**Finding the biaxial strain in the (0001) plane that gives MoN (P6_3mc) a target volume per atom**

At which biaxial strain in the (0001) plane does MoN (P6_3mc) attain a volume per atom of 10.05 Å³, within 0.03 Å³? PET-OMAD-S calculations in UPET 0.3.1 address this. Within this study, simulations are restricted to -2, -1, 0, +1 and +2 %.

Initially, at 0 %, the value is 9.82 Å³. Because stretching a crystal usually gives it more volume, a result that is too low points to +2 % as the next setting. This run gives 10.07 Å³. Agreement with the target of 10.05 Å³ is within the tolerance, which concludes the search after two runs. An interpolation between the runs places the exact value of 10.05 Å³ near +1.84 %.